# Finding the share of In replaced by Al at which In3Se2S (single layer) reaches a given lattice parameter a

The task is to find the share of In replaced by Al for which the lattice parameter a of In3Se2S (single layer) equals 3.771 Å, allowing 0.020 Å. Runs are done with PBE in VASP. Calculations are limited to the settings 0, 33.3, 50, 83.3 and 100 %.

Began at 33.3 % and got 3.913 Å. Result above target, direction not yet known. A further run at 50 % gives 3.844 Å. The last two runs, joined by a straight line, meet the target at roughly 68 %. Using 83.3 %, the nearest available, gives 3.762 Å. Inside the tolerance, so search finished. Total: three runs.